Which of 8 crystals that contain silicon has a Debye temperature of 387.09 K, within 10.00 K? The Debye temperature is calculated with PBEsol in Quantum ESPRESSO, one candidate at a time. For every candidate, the mean atomic mass is known in advance:

```
candidate     structure  mean atomic mass (u)
TiSi2              Cmcm                    35
HfNiSi     half-Heusler                    88
HfPtRuSi2         I-4m2                   106
Ca3SiO            Pm-3m                    33
Ru4Si3Ge             R3                    70
MoSi2            I4/mmm                    51
SrCu2Si2         I4/mmm                    54
Ge2SiN4          spinel                    33
```

Guiding the choice here is a trend from earlier results for crystals that contain silicon, in which a higher mean atomic mass mostly comes with a lower Debye temperature.

For the first candidate, HfNiSi, the result is 417.36 K.

HfPtRuSi2 follows, as its mean atomic mass of 106 u is higher and the last result was too high. The result is 382.40 K.

This matches the target of 387.09 K within the tolerance, and after two runs the crystal sought has been found.